**Finding the strain along [1-100] under uniaxial stress that gives AlB5N6 (P-62m) the wanted volume per atom**

Goal: a volume per atom of 9.54 Å³ for AlB5N6 (P-62m), within 0.02 Å³, by tuning the strain along [1-100] under uniaxial stress. Calculations: rev-vdW-DF2 in Quantum ESPRESSO. The settings open to me are -1.5, 0, +1.5 and +3 %, and nothing else.

Run 1 at 0 %: 9.59 Å³.

Result is too high. From physics, stretching a crystal usually gives it more volume. Next I ran -1.5 %, and it gave 9.50 Å³.

I found no setting that works. Between the adjacent settings -1.5 % and 0 % the result passes through 9.54 Å³, but neither run is within tolerance. The nearer one is -1.5 % at 9.50 Å³. Drawing a straight line between the two results, I would expect the target at roughly -0.8 %.